**Tuning the minimum direct gap of Al2GaN3 (P3m1) by shear strain between [11-20] and [1-100]**

To find out which shear strain between [11-20] and [1-100] brought the minimum direct gap of Al2GaN3 (P3m1) to 3.36 eV (within 0.01 eV), I did a series of calculations in GPAW with r2SCAN. I was limited to runs at 0, +1.5, +3 and +4.5 %, so no intermediate settings were tried.

At 0 %, the first result was 3.55 eV.

The result from the first run, made at an end setting, was too high. Because no setting existed past that end, the search could only continue in one direction, and +3 % gave 3.43 eV.

A linear estimate from the previous two points gave about +4.8 %. I ran the nearest available setting, +4.5 %, which gave 3.36 eV.

Since that was close enough to 3.36 eV, no further runs were needed.